Which of these 11 films with (001) faces that contain nickel has a maximum atomic spin moment of 3.10 μB, give or take 0.09 μB? We work through them one by one with r2SCAN runs in VASP 6.6.1. Structures come from an earlier relaxation with PBEsol. Each candidate's density of states near the Fermi level is known from previous calculations and listed below.

```
candidate        crystal structure                     film  DOS within 0.2 eV of the Fermi level (states/eV per atom)
Ni(001)                        fcc                   12.1 Å                                                        1.3
Ni5Pd(001)                    P2/m                    6.1 Å                                                        1.1
FeNi(001)                     C2/m                   12.8 Å                                                        0.7
FeNi2Ru(001)                     –   8 Å, Ru at the surface                                                        0.9
Co2Ni2CuPt(001)                  –  10 Å, Cu at the surface                                                        0.8
Co4Ni(001)                    Immm                   12.2 Å                                                        0.9
CoNi4(001)                    C2/m                    5.2 Å                                                        1.2
MnFeNi2(001)                     –   8 Å, Mn at the surface                                                        0.6
Co3Ni2Pt(001)                    –  10 Å, Co at the surface                                                        0.9
NiPd3(001)                    C2/c                    6.6 Å                                                        1.0
FeCo2Ni2Pt(001)                  –  10 Å, Fe at the surface                                                        0.8
```

Among films with (001) faces that contain nickel, a higher density of states near the Fermi level mostly goes with a smaller maximum atomic spin moment in earlier results. We use that to guide the choice.

Run 1 is Ni5Pd(001), and the maximum atomic spin moment comes out as 0.88 μB.

Too low, so we chose MnFeNi2(001), with a lower density of states near the Fermi level of 0.6 states/eV per atom. It gives 3.91 μB.

Going by a linear estimate, the target sits at a density of states near the Fermi level of about 0.7 states/eV per atom. We ran FeNi(001) (0.7 states/eV per atom), the closest left, and got 3.11 μB.

That settles it: this is the crystal we were looking for.